# Which of the crystals that contain germanium comes closest to the target formation energy

The question for this part of the work was which of 12 crystals that contain germanium reaches a formation energy of -1.115 eV/atom, within 0.100 eV/atom. We answered it with PBE calculations in VASP, one candidate after another.

The mean nearest-neighbour distance of each candidate is known from earlier calculations and is listed in the table below.

| candidate | structure | mean nearest-neighbour distance (Å) |
|---|---|---|
| Li2TaNbGe2O10 | P2_1/m | 1.82 |
| ZrGeS3O | Amm2 | 2.23 |
| Zr6TiGeO16 | C2 | 1.97 |
| LiOsGe2O6 | Fm-3m | 2.06 |
| ZrHfSiGeO8 | Pm | 1.92 |
| Si6Ge9Sn | P3m1 | 2.44 |
| GePbO4 | Cmmm | 1.97 |
| MgTi2GeO6 | R3 | 1.94 |
| Zr4AlGeC2 | P-6m2 | 2.47 |
| HfTiGe2O8 | I-4m2 | 1.81 |
| Hf2Ge3Sn | I-4m2 | 2.65 |
| Ti2Co2SiGe | Pmn2_1 | 2.41 |

Since earlier work on crystals that contain germanium found that a larger mean nearest-neighbour distance usually accompanies a higher formation energy, the candidates were chosen with this in mind.

We began with ZrHfSiGeO8 and obtained a formation energy of -2.710 eV/atom.

The result was too low. We therefore chose a candidate with a larger mean nearest-neighbour distance, Ti2Co2SiGe with 2.41 Å, and obtained -0.710 eV/atom.

From a linear estimate based on the last two results we expected the target near a mean nearest-neighbour distance of 2.31 Å, so we took ZrGeS3O, the closest remaining candidate at 2.23 Å, and obtained -1.000 eV/atom.

A linear estimate from the latest two points places the target at a mean nearest-neighbour distance of about 2.16 Å, and LiOsGe2O6, whose mean nearest-neighbour distance of 2.06 Å is closest among those left, gave -0.876 eV/atom.

With LiOsGe2O6, the result moved away from the target instead of toward it, a reminder that the mean nearest-neighbour distance does not decide everything. The search continued. With the value above the target, we moved to GePbO4, whose mean nearest-neighbour distance of 1.97 Å is smaller, and found -1.129 eV/atom.

This brought the search to an end after five runs: GePbO4 gives -1.129 eV/atom, as close to -1.115 eV/atom as required.